To find the pressure at which the density of ZnCl2 (R-3m) comes to 3.72 g/cm³ within 0.01 g/cm³, we ran PET-MAD-S 1.6+D3(BJ) calculations in UPET. The possible settings were 0, 0.5, 1 and 1.5 GPa, and runs were restricted to these.

The first run, at 0 GPa, gave 3.58 g/cm³.

Because pressure raises the density and the last result was too low, the next setting followed directly: 0.5 GPa. Its run gave 3.66 g/cm³.

Drawing a straight line through the last two results put the target near 0.88 GPa. The closest setting we could use was 1 GPa. It gave 3.72 g/cm³.

It lay within the tolerance, and the search stopped there.

Below, the runs described so far are listed in the order they were carried out.

| pressure (GPa) | density (g/cm³) |
|---|---|
| 0 | 3.58 |
| 0.5 | 3.66 |
| 1 | 3.72 |